The search is for a crystal among 11 crystals of space group P-3m1 whose maximum zone-centre phonon frequency without LO shift is 440.9 cm⁻¹ within 20.0 cm⁻¹. Calculations with r2SCAN in VASP are done for one candidate at a time. Earlier calculations provide mean nearest-neighbour distance for all candidates, as summarised below.

```
candidate  mean nearest-neighbour distance (Å)
Ca2MgSe3                                 2.867
VMoN2                                    2.091
Sn3Te2Se                                 3.100
Rh3Si2                                   2.405
Sn2PbSe3                                 3.023
La2SO2                                   2.541
La2O3                                    2.435
CaCd2Sb2                                 2.961
Mg2CdBi2                                 2.981
LuYAl2O6                                 1.924
Sc2BN3                                   2.084
```

The choice was guided by a trend seen in earlier results for crystals of space group P-3m1: a larger mean nearest-neighbour distance mostly comes with a lower maximum zone-centre phonon frequency without LO shift.

Mg2CdBi2 was calculated first and gives 207.1 cm⁻¹.

As the result is below the target, La2SO2 was chosen next for its smaller mean nearest-neighbour distance (2.541 Å). This gives 408.1 cm⁻¹.

From a straight line through the two most recent results, a mean nearest-neighbour distance of about 2.469 Å is expected to meet the target. La2O3, with 2.435 Å, is nearest among those left and yields 442.5 cm⁻¹.

This is therefore the crystal that was being looked for, with the target of 440.9 cm⁻¹ met within tolerance.